A scan over the pressure to reach a wanted effective hole mass for MgSn3O4 (P4mm)

Our aim is an effective hole mass of 0.982 mₑ for MgSn3O4 (P4mm), within 0.005 mₑ. The setting to vary is the pressure, and each run is an SCAN calculation in VASP. Before these calculations, all structures had been relaxed with rev-vdW-DF2. Runs can be done at 0, 0.5, 1 and 1.5 GPa, but not at any setting in between or beyond.

The first run, at 0 GPa, gives 0.921 mₑ.

Starting at one end of the range gave a value below what we want. From here the search can only go one way, so we try 1 GPa. The result is 0.985 mₑ. That falls close enough to 0.982 mₑ, and the search is done.